This search concerns Si5SnC6 (P3m1). We want its lattice parameter a to come to 3.1565 Å, within 0.0030 Å, by choosing the pressure. Each setting is calculated with GFN1-xTB in tblite. Settings in between cannot be run. The allowed settings are 0, 5, 10 and 15 GPa.

At 0 GPa, the first run gives 3.1812 Å. So far the result is too high. Since pressure usually shortens the lattice parameters, we move to 10 GPa. The result is 3.1344 Å.

By a straight line through the last two points, the target lies at about 5.3 GPa. We run at 5 GPa, the nearest setting. This gives 3.1566 Å. The tolerance is met. The search took three runs in total.